Target: a maximum zone-centre phonon frequency without LO shift of 161.03 cm⁻¹ for K3I2Cl (P-3m1), within 0.60 cm⁻¹, to be reached by adjusting the biaxial strain in the (11-20) plane. Runs use r2SCAN in the unnamed code. The settings open to us are limited to -2.4, -1.2, 0, +1.2 and +2.4 %.

Run one is at 0 % and gives 152.69 cm⁻¹. That is too low, and one run does not show which way to go, so a second run is made at -1.2 %. It gives 155.56 cm⁻¹. A linear estimate from the last two runs points to about -3.5 %. The closest available setting, -2.4 %, gives 161.15 cm⁻¹. Target reached within the tolerance after three runs, so no further runs are needed.